Finding a crystal with a chosen bulk modulus among crystals with the half-Heusler structure

The target is a bulk modulus of 94.53 GPa, within 5.00 GPa, among 11 crystals with the half-Heusler structure. Calculations with SevenNet-0 in SevenNet were done for one candidate at a time.

Earlier calculations give the mean nearest-neighbour distance for every candidate, as shown in the following table.

| candidate | mean nearest-neighbour distance (Å) |
|---|---|
| CoPtSi | 2.40 |
| LuNiSb | 2.71 |
| TiRhAs | 2.56 |
| YRuBi | 2.87 |
| LiMgBi | 2.86 |
| VNiSi | 2.37 |
| KInPt | 3.01 |
| YNiSb | 2.76 |
| KInRh | 2.96 |
| ZrCoAs | 2.54 |
| HfCoSi | 2.50 |

The choice of candidates was guided by earlier results for crystals with the half-Heusler structure, in which a larger mean nearest-neighbour distance is mostly accompanied by a lower bulk modulus.

The search started with KInRh, giving a bulk modulus of 41.52 GPa. The result falls short of the target, so LuNiSb was chosen for its smaller mean nearest-neighbour distance (2.71 Å). It gives 100.07 GPa. Based on a straight line through the last two results, the mean nearest-neighbour distance needed is about 2.73 Å. The closest remaining candidate is YNiSb (2.76 Å), giving 92.09 GPa. Since this is within the tolerance, the search ended here with the crystal that was being looked for, having needed three runs.